Searching among crystals of two elements for a crystal with a chosen maximum zone-centre phonon frequency without LO shift

This search looks among 9 crystals of two elements for a maximum zone-centre phonon frequency without LO shift of 280.7 cm⁻¹ within 9.0 cm⁻¹. Each candidate is calculated in turn with optB86b-vdW in VASP.

Earlier calculations already provide volume per atom for all candidates, summarised in this table.

| candidate | structure | volume per atom (Å³) |
|---|---|---|
| Na3As | P6_3/mmc | 24.81 |
| LiIn | Fd-3m | 20.07 |
| FeNi | CsCl type | 11.26 |
| MnZn | CsCl type | 12.98 |
| CdSe | zinc blende | 29.07 |
| NbC | rock salt | 11.18 |
| NbP | I4_1md | 16.00 |
| ScN | rock salt | 11.33 |
| HfZn | CsCl type | 17.55 |

For crystals of two elements, earlier results indicate that maximum zone-centre phonon frequency without LO shift mostly falls where volume per atom is larger. The search uses this to pick candidates.

Starting with NbC, the calculation gives 531.4 cm⁻¹.

Too high. Next is CdSe, whose volume per atom of 29.07 Å³ is larger, with a result of 163.1 cm⁻¹.

From the last two results, a straight line points to a volume per atom of about 23.36 Å³. Closest to that is Na3As, with 24.81 Å³, which gives 215.3 cm⁻¹.

Joining the last two results by a straight line gives a volume per atom of about 19.47 Å³. LiIn, with 20.07 Å³, is nearest among those left and yields 274.9 cm⁻¹.

This crystal is the one that was looked for, and the search ends here.